The aim is to find which of 11 films that contain magnesium has a surface energy of 0.4 J/m², within 0.1 J/m². The surface energy is calculated with PET-OMat-S in UPET, one candidate at a time.

Earlier calculations give the mean nearest-neighbour distance of each candidate, as listed in the following table.

| candidate | crystal structure | film | mean nearest-neighbour distance (Å) |
|---|---|---|---|
| MgPb(001) | C2/m | 21.4 Å | 3.18 |
| MgAu(110) | CsCl type | 9.2 Å | 2.82 |
| MgCdTe2(11-20) | P3m1 | 7.0 Å | 2.78 |
| MgSiN2(010) | Pna2_1 | 12.9 Å | 1.81 |
| MgTe(10-10) | NiAs type | 7.3 Å | 2.94 |
| Mg4Ni3(001) | C2/m | 10.7 Å | 2.49 |
| MgS(10-10) | P6_3mc | 10.3 Å | 2.39 |
| MgVO3(110) | Cmcm | 18.6 Å | 1.83 |
| MgSiP2(10-10) | R-3m | 5.1 Å | 2.39 |
| MgFeCuMo(110) | P4mm | 7.5 Å | 2.54 |
| LaMgAlAu(110) | F-43m | 7.6 Å | 2.96 |

The choice is guided by earlier results for films that contain magnesium, in which a larger mean nearest-neighbour distance was mostly accompanied by a lower surface energy.

The first calculation is made for MgVO3(110) and yields 1.2 J/m².

The result lies above the target, so the search turns to Mg4Ni3(001), whose mean nearest-neighbour distance of 2.49 Å is larger. Its calculated value is 0.8 J/m².

A straight line through the last two results places the target at a mean nearest-neighbour distance of about 3.15 Å. Of the remaining candidates, MgPb(001) comes nearest, with 3.18 Å, and it gives 0.3 J/m².

That result is within the tolerance, so this is the crystal that was sought.